## Search over strain along [010] under uniaxial stress for a target density of Ti6CN5 (P2/m)

Calculations with PBEsol in VASP are used to find the strain along [010] under uniaxial stress at which the density of Ti6CN5 (P2/m) comes to 5.500 g/cm³, within 0.009 g/cm³. The choice of setting is confined to -3, -1.5, 0, +1.5 and +3 %, as runs cannot be performed anywhere else.

A first run was made at 0 %, giving 5.436 g/cm³.
The value obtained so far is too low. Since stretching a crystal usually lowers its density, the next run is made with -1.5 %, which gives 5.478 g/cm³.
Since the last step moved in the right direction but fell short, a run further on, at -3 %, was made and gave 5.521 g/cm³.
The search is concluded without a suitable setting being found. The target, 5.500 g/cm³, falls between the results for -3 % and -1.5 %, but both lie outside the tolerance. The best result is 5.521 g/cm³, obtained with -3 %, and the target would be reached at about -2.3 % by linear interpolation.